## Searching films that contain indium for a crystal with the wanted ionisation energy

The task is to find, among 9 films that contain indium, one whose ionisation energy is 5.557 eV, within 0.100 eV. I calculate candidates one by one with PBE0 in the unnamed code. The structures come from an earlier relaxation with PBE, not with the method used here. From earlier calculations, the candidates have the following values of band gap.

```
candidate         crystal structure    film  band gap (eV)
Ga3InSb4(11-20)                 R3m  11.2 Å          1.613
Y2ScInN4(100)                I4/mmm  11.9 Å          1.921
In4P3N(11-20)                   R3m  10.2 Å          1.759
MgAlInO4(11-20)                 R3m   8.3 Å          3.994
YScInN3(100)                   Imm2  10.0 Å          1.453
ScAl2InO6(010)               P2_1/c  10.3 Å          3.968
InAs(110)               zinc blende   6.6 Å          1.760
In2CS(11-20)                    R3m   5.8 Å          1.660
Ga2InAs2P(11-20)               P3m1   4.1 Å          2.992
```

Earlier results for films that contain indium show that those with a larger band gap mostly have a higher ionisation energy, and I use that to guide the choice.

My first calculation is for In4P3N(11-20) and gives 5.933 eV.

The value is too high. Next is YScInN3(100), with a smaller band gap of 1.453 eV, and it gives 4.596 eV.

Going by a straight line through the last two results, the target lies near a band gap of 1.673 eV. The closest remaining candidate is In2CS(11-20), at 1.660 eV, which gives 5.471 eV.

This meets the target 5.557 eV within the tolerance, and the search ends with this crystal.